I sought the pressure at which the volume per atom of TiRu (CsCl type) reaches 14.38 Å³ within 0.02 Å³, using r2SCAN calculations in GPAW. Calculations can be carried out only at the following settings: 0, 1.5, 3, 4.5 and 6 GPa.

I started the search at 0 GPa, which gave 14.47 Å³. It is known that pressure lowers the volume per atom. As my value so far was too high, I moved to 1.5 GPa, where the calculation gave 14.38 Å³. This lies within the tolerance around the target of 14.38 Å³, so I ended the search after two runs.